Reaching a target density in Ce2SiSnO8 (I-4m2) by adjusting the biaxial strain in the (110) plane

Using SevenNet-0 in SevenNet, we look for the biaxial strain in the (110) plane that brings the density of Ce2SiSnO8 (I-4m2) to 5.46 g/cm³, with a tolerance of 0.01 g/cm³. The available settings are limited to -2, -1, 0, +1 and +2 %.

At 0 %, the first calculation yields 5.38 g/cm³.

Our current value is too low, and stretching a crystal usually lowers its density. The search therefore moves to -2 %, which gives 5.46 g/cm³.

The result is close enough to the target, so we are done after two runs.